## Finding the strain along [010] under uniaxial stress that gives ZnHg2Te3 (Imm2) a chosen volume per atom

Which strain along [010] under uniaxial stress gives ZnHg2Te3 (Imm2) a volume per atom of 34.38 Å³, within 0.02 Å³? Calculations with PBE, carried out in VASP, settle this. Runs can be carried out at 0, +1, +2 and +3 %, and at no other setting.

The search begins at 0 %, which yields 34.24 Å³.
The value so far is too low. It is known that stretching a crystal usually gives it more volume. The next run therefore uses +1 %, which gives 34.37 Å³.
With this value the target is reached within the tolerance. The search is complete.